The pressure at which GeBi2Te2S2 (Imm2) reaches the lattice parameter c I was after

My question here is simple: what pressure brings the lattice parameter c of GeBi2Te2S2 (Imm2) to 11.41 Å, give or take 0.03 Å? To find out, I ran vdW-DF-cx calculations in SIESTA 5.4.2. The settings available to me were limited to 0, 2, 4 and 6 GPa.

I started at 0 GPa and got 11.87 Å.

So far the value was too high. It is well established that pressure usually shortens the lattice parameters, so the next setting to try was 2 GPa, and it gave 11.60 Å.

Drawing a straight line through the last two results, I expect the target near 3.4 GPa. I ran the closest available setting, 4 GPa, and got 11.41 Å.

Since this is within the tolerance, there was no need for another run.

The table below lists every run I have just described, in the order in which I carried them out.

```json
[
  {"pressure (GPa)": 0, "c (Å)": 11.87},
  {"pressure (GPa)": 2, "c (Å)": 11.60},
  {"pressure (GPa)": 4, "c (Å)": 11.41}
]
```